## Selection among crystals of space group P6_3/mmc that contain carbon by longitudinal speed of sound

To find a crystal with a longitudinal speed of sound of 6.1 km/s (tolerance 0.2 km/s) among 13 crystals of space group P6_3/mmc that contain carbon, we calculated candidates individually with PET-MAD-S 1.6 in UPET. Values of the mean nearest-neighbour distance from earlier calculations are available for all candidates and are collected in the table below.

```
candidate  mean nearest-neighbour distance (Å)
TaC                                       2.13
HfNb2C                                    2.43
Ta3Al3C5                                  2.08
AlW3C2                                    2.23
Hf4SiC3                                   2.33
Ta4SiC3                                   2.26
LuAl3C3                                   2.08
Ta2CS                                     2.30
Ti4SiC3                                   2.19
LaAl3C3                                   2.14
V4SiC3                                    2.10
Ti2Al3C4                                  2.04
TiAlMo2C2                                 2.24
```

Among crystals of space group P6_3/mmc that contain carbon, a larger mean nearest-neighbour distance has mostly gone with a lower longitudinal speed of sound in earlier results. The search was guided by this relation. With Ta4SiC3 as the first candidate, the longitudinal speed of sound is 5.2 km/s. Next, Ti4SiC3 was chosen for its smaller mean nearest-neighbour distance of 2.19 Å, since the previous value was too low. It yields 9.0 km/s. From the last two results, a straight line meets the target at a mean nearest-neighbour distance of roughly 2.24 Å. Among those left, TiAlMo2C2 is nearest with 2.24 Å, and its result is 7.0 km/s. With the results in hand and the search rule applied, the wanted crystal is expected to have a mean nearest-neighbour distance between 2.24 Å and 2.26 Å. Among the candidates not yet tried, none lies in that range, and the search therefore ends here. The closest value was found for Ta4SiC3, namely 5.2 km/s.